The task is to find which of 12 films with (100) faces comes to a minimum direct gap of 3.6 eV, allowing 0.1 eV. The candidates are calculated with r2SCAN in the unnamed plane-wave code, one at a time. The table below lists the mean nearest-neighbour distance of each candidate, taken from earlier calculations.

```
candidate       crystal structure    film  mean nearest-neighbour distance (Å)
Ga3As2P(100)                I-4m2   6.0 Å                                2.395
SrCaTi2O6(100)              I-42m   5.4 Å                                1.948
AlCu2BS4(100)                 I-4   7.6 Å                                2.022
TiO2(100)                    Pbcn   4.5 Å                                1.784
YTaO4(100)                   P2_1  15.3 Å                                2.010
TiS2(100)                  Pca2_1  12.2 Å                                2.331
Y2ScInN4(100)               I-4m2   7.2 Å                                2.293
Sr2MgSb2(100)              Cmc2_1   9.5 Å                                2.986
Ag3PSe4(100)               Pmn2_1  11.8 Å                                2.363
Ba2Cu2O3(100)                C2/m   6.5 Å                                1.972
Sc3Al2N5(100)                C2/m   6.9 Å                                1.984
Sr2TiSnO6(100)               I4/m  11.3 Å                                2.047
```

For films with (100) faces, previous calculations suggest that a larger mean nearest-neighbour distance usually goes together with a smaller value of the minimum direct gap. The search made use of this trend.

The first calculation is for Ag3PSe4(100) and gives 1.4 eV.

Since the result is below the target, a crystal with a smaller mean nearest-neighbour distance is chosen next. This is TiO2(100), whose mean nearest-neighbour distance is 1.784 Å, and it gives 3.6 eV.

This matches the target of 3.6 eV within the tolerance, so the search among the crystals ends here.